Which of the crystals that contain beryllium has the effective hole mass we want

Which of these 14 crystals that contain beryllium has an effective hole mass of 3.1 mₑ, give or take 0.1 mₑ? We go through them one by one, computing the effective hole mass with PBE+D3(BJ) in VASP 6.6.1. The earlier calculations give us the band gap of every candidate, as the table shows:

| candidate | band gap (eV) |
|---|---|
| Be2Br3Cl (Cm) | 5.509 |
| Li2Be2SeC (P4mm) | 1.169 |
| BeBrCl (Pbam) | 5.656 |
| ZnBe2CdSe4 (Cm) | 1.891 |
| Be2IBr3 (Cm) | 4.854 |
| BeSnS2 (Cm) | 1.300 |
| TiBeBi2O6 (P4mm) | 1.693 |
| BeGeS3 (R3m) | 0.697 |
| ZnBe2CdTe4 (Cm) | 1.781 |
| Be2AsI (P3m1) | 1.242 |
| Li2Be2CS (P4mm) | 1.519 |
| Be2PI (P3m1) | 1.534 |
| BeCl2 (Ibam) | 6.544 |
| BeBrCl (Pban) | 5.609 |

We lean on earlier results for crystals that contain beryllium here, which show that those with a larger band gap mostly also have a larger effective hole mass. First up is Be2AsI, which gives 0.4 mₑ. Since that is too low, BeCl2, with a larger band gap of 6.544 eV, is next. Result: 3.1 mₑ. That settles it: this crystal is the one we were looking for.